# HfI2F2 (Cmmm): lattice parameter c against pressure

We search for the pressure that brings the lattice parameter c of HfI2F2 (Cmmm) to 4.1254 Å. The tolerance is 0.0020 Å. All runs use PBE+D3(BJ) in VASP. Calculations can be done for 0, 0.5, 1 and 1.5 GPa and for no other setting.

At 0 GPa, the first run yields 4.1381 Å. The current value is too high. The next setting follows from physics, because pressure usually shortens the lattice parameters. We choose 0.5 GPa. It yields 4.1242 Å. This result meets the target. The search stops after two runs.